MgAg (CsCl type): choosing the share of Ag replaced by Au to reach a target entropy at 298 K

For MgAg (CsCl type), we search for the share of Ag replaced by Au that brings the entropy at 298 K to 37.29 J/(K·mol of atoms) within 0.10 J/(K·mol of atoms). Each run is a PET-OMAD-S calculation in UPET. For this question the available settings are 0, 25, 50, 75 and 100 %. Intermediate values cannot be run.

A first run at 50 % yields 38.64 J/(K·mol of atoms). Since the result is too high and the direction is not yet known, a second run follows at 0 %, giving 37.32 J/(K·mol of atoms). This meets the target of 37.29 J/(K·mol of atoms) within the tolerance, so no further runs are needed.